We look for the share of Sc replaced by Mg that brings the mean nearest-neighbour distance of ScAg (CsCl type) to 2.9715 Å (tolerance 0.0040 Å), calculating with PBE in SIESTA. The choice is limited to 0, 25, 50, 75 and 100 %. Settings in between can't be run.

The first run, at 25 %, gives 2.9581 Å. That falls short of the target. A second run at 50 % should show the direction, and it gives 2.9423 Å.

The linear estimate from the last two runs is about 4 %. The closest available setting is 0 %, and it gives 2.9729 Å. This meets the target, and we stop.

All runs described above, in the order they were made:

| share replaced (%) | mean nearest-neighbour distance (Å) |
|---|---|
| 25 | 2.9581 |
| 50 | 2.9423 |
| 0 | 2.9729 |